The band gap of CaCdHg6S8 (P-42m) is to be brought to 0.48 eV, within 0.01 eV, by choosing the pressure. Each run is a PBE calculation in GPAW. The available settings are 0, 2, 4 and 8 GPa. Runs cannot be performed anywhere else.

The first run, at 0 GPa, gives 0.29 eV. Since the first run was already at an end of the range and came out too low, all remaining settings lie on one side. 4 GPa is next and gives 0.40 eV. A straight line through the last two runs reaches the target at about 6.9 GPa. The nearest available setting is 8 GPa, which gives 0.48 eV. That is close enough to the target, so we stop here.